The question here is at which biaxial strain in the (0001) plane the density of MoN (NiAs type) reaches 9.06 g/cm³, within 0.01 g/cm³. We'll answer it with PBEsol calculations in Quantum ESPRESSO. The runs are limited to 0, +0.75, +1.5 and +2.25 %, with nothing in between.

We start at +0.75 % and get 9.26 g/cm³. We know that stretching a crystal usually lowers its density. With the current value too high, the sensible next step is +1.5 %, and that gives 9.16 g/cm³. The linear estimate from the last two runs puts the target at about +2.25 %. At +2.25 %, the nearest option, we get 9.06 g/cm³. This result meets the target within the tolerance, and with three runs made, we're finished.

Here are all the runs from above, in the order we did them.

| strain (%) | density (g/cm³) |
|---|---|
| 0.75 | 9.26 |
| 1.5 | 9.16 |
| 2.25 | 9.06 |